Among 13 crystals that contain nitrogen, we looked for one with a minimum direct gap of 0.421 eV, within 0.080 eV. The minimum direct gap was calculated with revTPSS in VASP, candidate by candidate.

Earlier work had computed the mean nearest-neighbour distance for all candidates. The values follow.

| candidate | mean nearest-neighbour distance (Å) |
|---|---|
| Sc3AlInN5 (R3m) | 2.214 |
| Sc3GaN4 (P-43m) | 2.047 |
| ScInN2 (P3m1) | 2.131 |
| ScGaN2 (P3m1) | 1.996 |
| GaAlN2 (P3m1) | 1.915 |
| Ca3BiN (Pm-3m) | 2.655 |
| CdCN2 (R-3m) | 1.523 |
| ScAlGa2N4 (P-42m) | 1.948 |
| YSc3In4N8 (P3m1) | 2.150 |
| Ge3N4 (I-43d) | 1.874 |
| Al2In3BN6 (Cm) | 1.854 |
| Y2AlIn3N6 (Cm) | 2.210 |
| Si5SnN8 (R-3m) | 1.843 |

The choice followed earlier results for crystals that contain nitrogen. In these, the minimum direct gap was mostly smaller where the mean nearest-neighbour distance was larger. The first candidate was GaAlN2. Its minimum direct gap came out as 2.574 eV. That was too high. So a crystal with a larger mean nearest-neighbour distance came next: Ca3BiN, with 2.655 Å. It gave 0.374 eV. That result lay within the tolerance. This was the crystal looked for, found after two runs.